This page records a search for the strain along [0001] under uniaxial stress that gives BN (wurtzite) a phonon-limited electron mobility at 300 K along the stress of 1405.77 cm²/(V s), within 100.00 cm²/(V s). All runs were made with PBEsol in Quantum ESPRESSO. The mobility also draws on other calculations: HSE06 bands from VASP, and GGA electron–phonon couplings from Quantum ESPRESSO. Runs can be performed at the following settings only: 0, +1.2, +2.4 and +3.6 %.

First, 0 % is tried. This gives 2874.93 cm²/(V s). Too high a value was returned by the first run, made at an extreme setting. This left settings on a single side, of which +1.2 % was taken next. It gave 2062.14 cm²/(V s).

The last two runs are joined by a straight line, which meets the target at about +2.2 %. The nearest setting, +2.4 %, gives 1404.30 cm²/(V s). With this, the target of 1405.77 cm²/(V s) is met within the tolerance, and the search is ended.

For reference, all runs are collected below in the order in which they were made.

```
strain (%)  phonon-limited electron mobility at 300 K along the stress (cm²/(V s))
0                                                                          2874.93
1.2                                                                        2062.14
2.4                                                                        1404.30
```